We searched 16 crystals of space group P-3m1 for a minimum direct gap of 0.4 eV within 0.1 eV, calculating one candidate at a time with PBE+D3 in CP2K. The volume per atom of each candidate is known from earlier calculations and listed below.

```
candidate    volume per atom (Å³)
LuF3                       14.182
GaInS2                     24.386
Li2Mg2Pb2O5                12.196
In2SeS                     28.521
MgB2C2                      7.380
LuGa2InO6                  12.095
SrCd2As2                   25.663
MgAl2C2                    11.342
Ca2HN                      16.204
Mg2CdN2                    13.045
SrMg2N2                    14.684
Mg2ZnO3                     9.740
Sr2Li2Mg2O5                11.949
Ca2NF                      15.889
Sn2Se3S                    25.964
CaMg2Sb2                   28.508
```

For crystals of space group P-3m1, earlier results mostly pair a larger volume per atom with a smaller minimum direct gap, and this guides the search. First up is SrMg2N2: 1.6 eV. Above the target, hence Ca2HN next, whose volume per atom of 16.204 Å³ is larger. Result: 1.8 eV. The result for Ca2HN went against the expected trend, so factors besides the volume per atom matter. The search goes on. Since the value is too high, we pick GaInS2 with its larger volume per atom (24.386 Å³) and obtain 0.9 eV. Since the value is too high, we pick Sn2Se3S with its larger volume per atom (25.964 Å³) and obtain 0.9 eV. Since the value is too high, we pick CaMg2Sb2 with its larger volume per atom (28.508 Å³) and obtain 1.2 eV. With CaMg2Sb2, the value went the wrong way, which shows that the volume per atom is not the only factor. We go on. Since the value is too high, we pick In2SeS with its larger volume per atom (28.521 Å³) and obtain 0.4 eV. This lies close enough to the target of 0.4 eV, which makes this crystal the answer.